For PbI2 (single layer), which biaxial strain in its plane gives an electron affinity of 3.820 eV? Within 0.009 eV is close enough. Calculations with r2SCAN in GPAW will tell. We can only run the calculations at -1, -0.5, 0, +0.5 and +1 %.

Run one, at 0 %, returns 3.769 eV. The result lies below the target, and one run gives no direction. So we also run at -1 %, which gives 3.675 eV. On a straight line through the last two results, the target lies at about +0.54 %. At +0.5 %, the nearest available setting, we get 3.814 eV. That lies within the tolerance. The search is complete after three runs.